A search over the strain along [001] under uniaxial stress for a wanted uniaxial stress of Mn2AlCo (F-43m)

At which strain along [001] under uniaxial stress does the uniaxial stress of Mn2AlCo (F-43m) reach 0.14 GPa, within 0.04 GPa? This is answered by calculations with r2SCAN in the unnamed code. Within this protocol, a run can be made at each of -1, -0.5, +0.5 and +1 %, and at no setting outside this list.

At -1 %, the starting point, the calculation gives -0.45 GPa. The value so far is too low. Since more stretching needs more tensile stress, the next run moves to +0.5 %, which gives 0.14 GPa. That is within the tolerance, and no further run is needed.